**Finding the strain along [11-20] under uniaxial stress that gives MgZn5O6 (P-3m1) its wanted mean nearest-neighbour distance**

Calculations with WC in SIESTA tell us at which strain along [11-20] under uniaxial stress the mean nearest-neighbour distance of MgZn5O6 (P-3m1) equals 2.113 Å within 0.001 Å. Only the settings -3, -2, -1 and 0 % are available for a run, and the search stays within them.

At 0 %, the first calculation yields 2.120 Å. So far the value is too high. We know that stretching a crystal usually moves its atoms apart. This points to −1 % as the next setting, and it yields 2.113 Å. This lies within the tolerance, so the search stops after two runs.